Using SIESTA 5.4.2 with WC, I searched for the share of Ta replaced by V at which the mean nearest-neighbour distance of Ta3NbO10 (Amm2) comes to 1.868 Å, within 0.007 Å. Calculations were possible at 0, 33.3, 66.7 and 100 %, and at no other settings.

First run at 100 %: 1.727 Å. First run: an extreme setting, and the value is too low. There is nothing further out in that direction, so the search moves the other way. 33.3 % gives 1.819 Å.

Right direction, not far enough yet. Going on to 0 % gives 1.869 Å. Good enough. The search ends here, after three runs in total.